**Selecting from crystals of space group P-6m2 by effective electron mass**

We look for a crystal with an effective electron mass of 0.41 mₑ within 0.02 mₑ among 13 crystals of space group P-6m2. Each candidate gets its own r2SCAN calculation in the unnamed code.

Earlier calculations supply the minimum direct gap for all candidates. We list them in the table below.

| candidate | minimum direct gap (eV) |
|---|---|
| Y2GaInO6 | 3.2 |
| Ca3SiTe | 0.7 |
| KCaLuH6 | 2.5 |
| CaZnO2 | 1.8 |
| SnSiO4 | 3.6 |
| La2BeAs2Te | 1.9 |
| ScGaIn2O6 | 2.7 |
| AuBiS2 | 1.8 |
| K2ZnCdP2 | 0.6 |
| HfGeO4 | 5.1 |
| La2BeSb2S | 0.8 |
| Sc5GaN6 | 2.0 |
| LuSc2AlO6 | 4.2 |

We let earlier results guide the choice: for crystals of space group P-6m2, the effective electron mass is mostly larger where the minimum direct gap is larger. First we compute SnSiO4 and find an effective electron mass of 0.58 mₑ. Since the value is too high, we choose ScGaIn2O6, with a smaller minimum direct gap of 2.7 eV, and obtain 0.27 mₑ. A linear estimate from the last two results suggests a minimum direct gap of roughly 3.1 eV. The closest remaining candidate is Y2GaInO6 (3.2 eV), which yields 0.41 mₑ. With this the target 0.41 mₑ is reached, and this crystal is our answer. The search uses three runs.